**A search over the strain along [0001] under uniaxial stress for a target uniaxial stress in SiGeSn (P3m1)**

The aim is a uniaxial stress of 3.11 GPa for SiGeSn (P3m1), within 0.30 GPa, by changing the strain along [0001] under uniaxial stress. Each setting was calculated with r2SCAN, using VASP 6.6.1. Since the calculations can only be done at -2.4, -1.2, +1.2 and +2.4 %, the question really comes down to which of these settings gets closest.

At +1.2 %, the starting point, the result is 1.56 GPa. The current result is too low, and more stretching needs more tensile stress. Putting those two together, the next setting to try was +2.4 %. It gave 3.06 GPa. That is within the tolerance, so the search stops here.